Which pressure gives CrWCN (I-4m2) a volume per atom of 9.27 Å³, within 0.01 Å³? We address this with PBEsol calculations in Quantum ESPRESSO 7.5. Calculations are available only at 0, 2, 4 and 6 GPa.

Our first run uses 0 GPa and returns 9.38 Å³. The result to date is too high. The next step follows from the fact that pressure lowers the volume per atom. Setting 2 GPa gives 9.32 Å³. A linear estimate from the last two runs points to about 3.7 GPa. We run the closest available setting, 4 GPa. This yields 9.27 Å³. With this result inside the tolerance, the search stops.

A complete list of runs, in order of execution, follows.

```
pressure (GPa)  volume per atom (Å³)
0                               9.38
2                               9.32
4                               9.27
```